For SiGe3O8 (P2/m), the share of Ge replaced by Sn is adjusted until the calculated lattice parameter b lies within 0.0100 Å of 3.0992 Å. All runs use PBEsol in GPAW. Only the settings 0, 33.3, 66.7 and 100 % can be computed.

A first calculation at 0 % returns 2.8445 Å. An extreme setting was used first and gave a value below the target. The search is thus confined to the settings on the opposite side, of which 66.7 % is taken next. It yields 3.0065 Å. Since the value approached the target without reaching it, the setting is moved further, to 100 %, giving 3.0934 Å. The result lies within the tolerance, so the search ends here.